For Ti2WMoSi4 (Pm), where does the volume per atom hit 14.438 Å³, to within 0.020 Å³, as we vary the biaxial strain in the (001) plane? We find out with LDA in SIESTA. Now, runs can be done at 0, +1, +2 and +3 %, but not at any other setting.

Our opening run at 0 % yields 13.975 Å³. What we have so far is too low. Physics helps here: stretching a crystal usually gives it more volume. Following that, the next setting is +2 %, and it gives 14.281 Å³. A straight line through the last two runs reaches the target at about +3.0 %. The nearest setting we can use is +3 %, and it gives 14.437 Å³. At +3 % the result is 14.437 Å³, close enough to 14.438 Å³, and the search ends after three runs.

Below, the runs we just went through are gathered into a single table, kept in the order they were done.

| strain (%) | volume per atom (Å³) |
|---|---|
| 0 | 13.975 |
| 2 | 14.281 |
| 3 | 14.437 |